Task: among 9 crystals of space group C2, find one with an effective electron mass of 0.22 mₑ, within 0.03 mₑ. I compute one candidate at a time, using LDA in VASP 6.6.1. All structures had been relaxed with r2SCAN first.

Earlier calculations give the band gap of each candidate:

| candidate | band gap (eV) |
|---|---|
| Cu2B2SeS3 | 1.5 |
| Ca3Mg3N4 | 0.8 |
| Mg2GeSnAs2P2 | 1.0 |
| Ga3InCd2S8 | 0.9 |
| GaIn3Cd2S8 | 0.8 |
| K2BiSbO4 | 1.7 |
| GeC3O8 | 4.3 |
| Y2ScCu2AgO6 | 2.4 |
| Cs2BiSbO4 | 2.2 |

Earlier results for crystals of space group C2 show that those with a larger band gap mostly have a larger effective electron mass. I use this to choose candidates.

I start with Y2ScCu2AgO6. Its effective electron mass comes out at 0.70 mₑ. Too high. Moving to a smaller band gap, the next choice is GaIn3Cd2S8 (0.8 eV), which yields 0.18 mₑ. A linear estimate gives a band gap of about 0.9 eV. Among the remaining candidates, Ga3InCd2S8 is closest with 0.9 eV. It gives 0.20 mₑ. That matches 0.22 mₑ, so the search ends here.